### Screening of crystals that contain silver for a target degree of spin polarisation near the Fermi level

The task was to find which of 10 crystals that contain silver had a degree of spin polarisation near the Fermi level of 98.2 %, within 4.0 %. The degree of spin polarisation near the Fermi level was calculated with PBE in the unnamed code for one candidate at a time.

Before the search, the mean nearest-neighbour distance of each candidate was collected from earlier calculations:

| candidate | mean nearest-neighbour distance (Å) |
|---|---|
| Co2Ag3 (R-3m) | 2.7571 |
| NiAgRu (Fmm2) | 2.5382 |
| AlCoAg2 (R-3m) | 2.7796 |
| ErAgSO (I-4m2) | 2.4776 |
| MnAgO2 (P6_3/mmc) | 2.0538 |
| Cu2AgF4 (Cmmm) | 2.0409 |
| Ag2Ir3Ru5 (Cmmm) | 2.6890 |
| Ag2Pt3Ru5 (Cmmm) | 2.7100 |
| MgCoAgSb (Pmn2_1) | 2.7011 |
| TiAgGe (P-62m) | 2.6295 |

Earlier results showed a trend for crystals that contain silver: those with a larger mean nearest-neighbour distance mostly had a lower degree of spin polarisation near the Fermi level. This guided which candidate was tried.

First, MnAgO2 was calculated, giving a degree of spin polarisation near the Fermi level of 89.9 %. Because the result was too low, the search turned to a smaller mean nearest-neighbour distance. Cu2AgF4, with a mean nearest-neighbour distance of 2.0409 Å, gave 96.8 %. This identified the crystal that had been sought, so no more candidates were checked.